Finding the pressure that gives KSnI2Br (Amm2) the wanted lattice parameter c

I looked for the pressure at which KSnI2Br (Amm2) has a lattice parameter c of 11.409 Å, within 0.060 Å. The runs used PET-OMat-S in UPET. We can only run it at 0, 1.5, 3 and 6 GPa.

The first run, at 0 GPa, gave 12.514 Å. The value so far is too high. We know that pressure usually shortens the lattice parameters. So I tried 3 GPa next. It gives 11.733 Å. That went the right way, but not far enough. Next was 6 GPa, further on. It gave 11.369 Å. This lies within the tolerance of the target. The search took three runs. Between the runs, an interpolation puts exactly 11.409 Å near 5.67 GPa.